Goal: find the pressure at which Al2AsP (P3m1) has a minimum direct gap of 2.62 eV, within 0.01 eV. We use HSE06@PBE calculations in GPAW 26.7.0. Structure relaxation was done with PBE prior to the calculations listed here. The data set covers 0, 0.5, 1, 1.5 and 2 GPa and no other settings.

The search begins at 0 GPa, with a result of 2.54 eV. At the end setting of the first run, the value was too low. So the search can only move one way. 1 GPa comes next, with a result of 2.58 eV. A straight line through the last two runs reaches the target at about 2.00 GPa. The nearest available setting is 2 GPa. It gives 2.62 eV. This matches the target of 2.62 eV within the tolerance. The search stops after three runs.